### Germanium vacancies in crystals that contain oxygen with a chosen defect formation energy

This entry searches 11 germanium vacancies in crystals that contain oxygen for one with a defect formation energy of 11.2 eV, within 0.1 eV. Each candidate is calculated in turn with PET-OMat-S in UPET.

The table below lists the maximum shift of a host atom of each candidate, taken from earlier calculations.

| candidate | crystal structure | defect | max. shift of a host atom (Å) |
|---|---|---|---|
| GeSnO4 | Cmmm | Ge vacancy, cell of 23 atoms | 0.3 |
| GeO2 | P4_2/mnm | Ge vacancy, cell of 47 atoms | 0.1 |
| LaYGeO5 | Pc | Ge vacancy (site 1 of 2), cell of 31 atoms | 0.9 |
| ZnCdGe2O6 | R3 | Ge vacancy (site 2 of 2), cell of 39 atoms | 0.6 |
| ZnGeO3 | R-3 | Ge vacancy, cell of 39 atoms | 0.5 |
| Zn2GeO4 | I-42d | Ge vacancy, cell of 27 atoms | 0.3 |
| ZnCdGeSnO6 | R3 | Ge vacancy, cell of 39 atoms | 0.9 |
| Mg2SiGeO6 | R3 | Ge vacancy, cell of 39 atoms | 0.4 |
| SiGe3O8 | P2/m | Ge vacancy (site 1 of 2), cell of 47 atoms | 0.1 |
| HfGeO4 | I4_1/a | Ge vacancy, cell of 23 atoms | 0.2 |
| PbGeO3 | R3c | Ge vacancy, cell of 29 atoms | 0.6 |

Among germanium vacancies in crystals that contain oxygen, a larger maximum shift of a host atom has mostly gone with a lower defect formation energy in earlier results. That is a useful guide for picking the next candidate.

The first crystal calculated is the Ge vacancy in Zn2GeO4. Its defect formation energy is 10.7 eV.

The value falls short, so the search turns to the Ge vacancy in HfGeO4, whose maximum shift of a host atom is smaller at 0.2 Å. Its result is 10.4 eV.

With the Ge vacancy in HfGeO4, the result went the wrong way. The maximum shift of a host atom alone does not decide the outcome, and the search carries on. Since the result is below the target, a crystal with a smaller maximum shift of a host atom comes next. The Ge vacancy in GeO2, at 0.1 Å, gives 11.2 eV.

That is close enough to 11.2 eV, which makes this the crystal the search was after.